Selecting from crystals that contain copper by formation energy

Runs with r2SCAN in VASP are used to find a crystal with a formation energy of -0.603 eV/atom, within 0.050 eV/atom. There are 13 crystals that contain copper to choose from, and they are calculated one at a time. The mean nearest-neighbour distance of each candidate is known from earlier calculations. The table lists these values.

| candidate | mean nearest-neighbour distance (Å) |
|---|---|
| LiCu5 (P6/mmm) | 2.4843 |
| CuAgAu4Sn6 (R3) | 2.7472 |
| CoCu (NiAs type) | 2.4756 |
| Al7CuRu8 (I4/mmm) | 2.5673 |
| TiTaCu6 (Pmm2) | 2.5238 |
| CuGePF (P4/mmm) | 2.2203 |
| NbCuO3 (Cc) | 1.9376 |
| Nb3Cu (Cu3Au type) | 2.8574 |
| CuAg6Pt7 (Amm2) | 2.7555 |
| Cu3AsSe2S2 (P-42m) | 2.3158 |
| In4NiCu7 (P-3m1) | 2.6270 |
| NaCu2SbS4 (I-42m) | 2.3790 |
| Co2NiCuO4 (P2/m) | 1.8453 |

Within crystals that contain copper, the formation energy is mostly higher where the mean nearest-neighbour distance is larger. This rule from earlier results directs the search.

The first candidate is Cu3AsSe2S2. Its formation energy comes out as -0.231 eV/atom. The value is above the target. The next candidate should have a smaller mean nearest-neighbour distance. CuGePF has 2.2203 Å, and it gives -0.582 eV/atom. This is within the tolerance. This crystal is the one sought.